A search of crystals that contain tantalum for a given density

Among 11 crystals that contain tantalum, one is to be found whose density equals 6.616 g/cm³ within a tolerance of 0.300 g/cm³. The candidates are calculated one after another, with PBEsol in GPAW.

Below, each candidate is listed together with its known mean atomic mass.

| candidate | structure | mean atomic mass (u) |
|---|---|---|
| TaNiSi2 | P4/mmm | 73.95 |
| Ta3CN2 | Amm2 | 97.15 |
| TaNbGa6 | P4/mmm | 86.52 |
| Ba3SrTaNbO9 | P3m1 | 61.16 |
| Ta4C | Pm-3m | 147.16 |
| TaNb3As2P2 | Cm | 83.93 |
| TaWGe2 | P4/mmm | 127.51 |
| TaSnS2 | P6_3/mmc | 90.94 |
| Ta2Co5Ir | Amm2 | 106.10 |
| TaNbMo2 | Pmmm | 116.44 |
| LaTaGe2O6 | P4/mmm | 56.11 |

Earlier results for crystals that contain tantalum show a tendency for a higher mean atomic mass to go with a higher density, and this tendency guides the search.

The first candidate is LaTaGe2O6, and its density is found to be 6.085 g/cm³. The value lies below the target. A candidate with a higher mean atomic mass is therefore needed, and Ba3SrTaNbO9, with 61.16 u, is calculated, giving 6.570 g/cm³. The search is concluded here, as this crystal gives the required value.